We look for the biaxial strain in the (001) plane at which Cd2SeSO8 (Pm) has a band gap of 2.17 eV. A difference of 0.01 eV is allowed. The runs use PBE in GPAW. Only a fixed set of settings can be used. These are -1, 0, +1 and +2 %.

We start at 0 %. The result is 2.28 eV.

This is too high. One run does not show which way to go, so we try +2 %. It gives 2.15 eV.

The target lies between the results at 0 % and +2 %. So we try +1 %, which lies between them. It gives 2.21 eV.

We end with the pair +1 % and +2 %. They are neighbours, and their results lie on either side of 2.17 eV. Neither is within the tolerance. The closer one is +2 %, at 2.15 eV. Along a straight line between the two results, the target would be reached at about +1.7 %.